Tuning the band gap of Si4Ge5Sn (Cm) by strain along [001] under uniaxial stress

For Si4Ge5Sn (Cm), the band gap should reach 0.292 eV, give or take 0.009 eV. The setting varied is the strain along [001] under uniaxial stress, and each run uses GFN1-xTB in tblite 0.8.0. Runs are available only at the following settings: 0, +1.5, +3 and +4.5 %.

The first run, at 0 %, gives 0.341 eV.

A first run at the edge of the range gave too high a value. There is nothing further out to try, so the search moves inward to +1.5 %, which yields 0.298 eV.

The result lies within the tolerance, and the search is finished.